The task is to find, among 12 crystals that contain tungsten, a crystal with a transverse speed of sound of 3.472 km/s, within 0.080 km/s. The transverse speed of sound is computed for one candidate after another, using LDA in SIESTA 5.4.2. Earlier calculations give the volume per atom of each candidate. The table below lists these values.

| candidate | structure | volume per atom (Å³) |
|---|---|---|
| WO3 | P6/mmm | 14.812 |
| WO3 | P4/nmm | 13.610 |
| TaCo6W | P-6m2 | 11.059 |
| RhW | P4/mmm | 14.240 |
| PtW3 | Cu3Au type | 15.136 |
| Ru3W | Pmmm | 13.783 |
| WSe3 | P6/mmm | 31.763 |
| BaSrW2O8 | I-4 | 14.864 |
| ReW2O9 | Cmmm | 13.276 |
| VWN2 | P-3m1 | 9.071 |
| Ca2WMoO8 | I-4 | 12.149 |
| Ta3W5 | Pmmm | 15.978 |

We can use a trend found in earlier results for crystals that contain tungsten. In these crystals, the transverse speed of sound is mostly lower where the volume per atom is larger. That guides our choice.

The first candidate is WO3 (P4/nmm). Its transverse speed of sound comes out as 3.846 km/s. The last result lies above the target. We pick PtW3, since its volume per atom of 15.136 Å³ is larger. Its result is 2.615 km/s. A straight line through the last two results puts the target at a volume per atom of about 14.074 Å³. Of the remaining crystals, RhW comes nearest, with 14.240 Å³. It gives 3.277 km/s. This is too low. So we choose a crystal with a smaller volume per atom: Ru3W, with 13.783 Å³. It gives 3.474 km/s. That is close enough to 3.472 km/s. This crystal is our answer.